# MgMn6Ga3As3 (P-6m2): finding the right biaxial strain in the (0001) plane for a target volume per atom

What biaxial strain in the (0001) plane puts the volume per atom of MgMn6Ga3As3 (P-6m2) at 14.78 Å³? Within 0.04 Å³ is good enough. We try settings one by one with PET-OMat-S in UPET. The choices are 0, +0.8, +1.6 and +2.4 %. Those are the only settings we can run.

The first run is at 0 %, and it gives 14.34 Å³. So far the value is too low. We know that stretching a crystal usually gives it more volume. So the next setting is +0.8 %. It gives 14.53 Å³. Put a straight line through those two points. The target sits at roughly +1.85 %. We run +1.6 %, the nearest setting, and get 14.71 Å³. The value moved toward the target but stopped short. So we try +2.4 %, further along. It gives 14.90 Å³. Between +1.6 % and +2.4 % there is nothing else to try. The target 14.78 Å³ lies between them, yet both results miss the tolerance. We report +1.6 %, with 14.71 Å³, as the closest. A straight line between the two suggests +1.89 %.